Calculations with SevenNet-0 in SevenNet 0.13.0 are used to determine the share of Ni replaced by Pd at which Cs2Ni3Se4 (Fmmm) reaches a volume per atom of 29.534 Å³, allowing a deviation of 0.100 Å³. Calculations are available only at 0, 33.3, 66.7 and 100 %, so the answer can be given only in terms of these settings.

The search begins at 100 %, where the calculation yields 30.569 Å³. The opening run used a setting at the limit of the range, and its value turned out to be too high. This left only one side of the range open, so the search moved on to 66.7 %, where the value was 29.532 Å³. Since this agrees with the target of 29.534 Å³ within the tolerance, no further runs are needed.